### Biaxial strain in the (0001) plane required for a given in-plane stress in AuSn (NiAs type)

For AuSn (NiAs type), the biaxial strain in the (0001) plane is varied until the in-plane stress comes to -1.212 GPa within 0.300 GPa. Method: PET-OMat-S, program: UPET. Only the settings -2.4, -1.2, +1.2 and +2.4 % are available for calculation.

A first run at +1.2 % gives 1.176 GPa. Because more stretching needs more tensile stress, and the value obtained so far is too high, the search was moved to -1.2 %. This run gave -1.232 GPa. The value is within the tolerance, and the search was stopped here, after two runs. The interpolated setting for -1.212 GPa is about -1.18 %.